I ask which of 12 crystals of space group Fmm2 that contain chlorine has a formation energy of -0.2598 eV/atom, within 0.0500 eV/atom, and calculate the formation energy for one candidate at a time with PBE in VASP 6.6.1.

For each candidate, the table gives its volume per atom from earlier calculations.

| candidate | volume per atom (Å³) |
|---|---|
| Cu2PbP2Cl2 | 23.45 |
| Cu3SbP2Cl2 | 20.79 |
| Na3VSb2Cl2 | 27.11 |
| Cu3AsP2Cl2 | 20.66 |
| Rb2Au2I3Cl3 | 37.75 |
| Cs2Au2I3Cl3 | 39.33 |
| Cu3BiP2Cl2 | 20.93 |
| Cu2SiP2Cl2 | 23.88 |
| Cs2Ag2I3Cl3 | 37.66 |
| Cs2SnI3Cl3 | 42.51 |
| Rb2SnBr3Cl3 | 34.36 |
| Cs2Au2Br5Cl | 36.58 |

Earlier results for crystals of space group Fmm2 that contain chlorine show that those with a larger volume per atom mostly have a lower formation energy, and I use this to guide the choice.

1. For Cs2Au2I3Cl3, the first candidate, the result is -0.9718 eV/atom.
2. To bring the value up I take Na3VSb2Cl2, whose volume per atom of 27.11 Å³ is smaller. It yields -0.6557 eV/atom.
3. Too low. I therefore pick Cu3SbP2Cl2, whose volume per atom is smaller at 20.79 Å³, and obtain -0.0991 eV/atom.
4. The linear estimate through the last two points is a volume per atom of 22.61 Å³. The nearest candidate still open is Cu2PbP2Cl2, with 23.45 Å³. The result is -0.2447 eV/atom.

With this result the crystal matches the target, and I stop.